The target is a formation energy of -0.76 eV/atom, within 0.10 eV/atom. There are 13 crystals that contain gadolinium to choose from. Candidates are calculated one by one, using SevenNet-0 in SevenNet.

The table below shows the volume per atom for each candidate. These values come from earlier calculations.

| candidate | structure | volume per atom (Å³) |
|---|---|---|
| GdP | rock salt | 23.5 |
| GdB12 | Fm-3m | 8.2 |
| LaGdP2O8 | I-4m2 | 13.4 |
| GdY2Fe9 | R3m | 15.2 |
| Gd3TiC | Pm-3m | 25.1 |
| Gd2AuAs4 | P-4m2 | 22.3 |
| NaGdTi2O6 | I-42m | 11.4 |
| GdMg2 | cubic Laves | 26.4 |
| LaGdY10 | Cm | 33.0 |
| Ce2GdO3 | P-3m1 | 15.1 |
| GdLu4Y3O12 | Pm | 13.7 |
| Gd2AuBi4 | P-4m2 | 29.3 |
| GdPtBi | P4_2/mmc | 26.7 |

The choice is guided by earlier results. In crystals that contain gadolinium, the volume per atom and the formation energy mostly rise together. A larger volume per atom points to a higher formation energy.

GdP is calculated first. The result is -1.63 eV/atom. The value is too low. The next crystal, Gd2AuBi4, has a larger volume per atom: 29.3 Å³. It gives -0.61 eV/atom. The last two results define a straight line. That line meets the target at a volume per atom near 28.4 Å³. So GdPtBi is next, at 26.7 Å³. It yields -0.83 eV/atom. That is close enough to -0.76 eV/atom. So this crystal is the answer. It took three runs.